Calculations with PET-OMat-S in UPET 0.3.1 search 11 crystals that contain tin for a maximum zone-centre phonon frequency without LO shift of 507 cm⁻¹, within 40 cm⁻¹. One candidate is calculated at a time. The mean atomic mass is already available for each candidate. It is shown in the table.

| candidate | structure | mean atomic mass (u) |
|---|---|---|
| SiGeSn2O8 | P-4m2 | 39 |
| Ge3Sn | P2/m | 84 |
| BeAg2SnS4 | I-4 | 59 |
| Hf2SiSnO8 | Pm | 53 |
| Pt3Sn | Cu3Au type | 176 |
| Ge7SnPb6 | C2 | 134 |
| V2SiSnH2 | Pmm2 | 42 |
| CrSn2 | P6_222 | 96 |
| Cu3Ag3SnBi | Pmm2 | 105 |
| Na2BeSnS4 | I-4 | 38 |
| MnAlCoSn | F-43m | 65 |

Earlier results for crystals that contain tin suggest a rule. A higher mean atomic mass mostly comes with a lower maximum zone-centre phonon frequency without LO shift. Candidates were chosen with this in mind.

The first calculation, for Ge3Sn, gives 263 cm⁻¹.

This lies below the target. A lower mean atomic mass is needed. BeAg2SnS4 has 59 u and gives 492 cm⁻¹.

This crystal is therefore the one sought.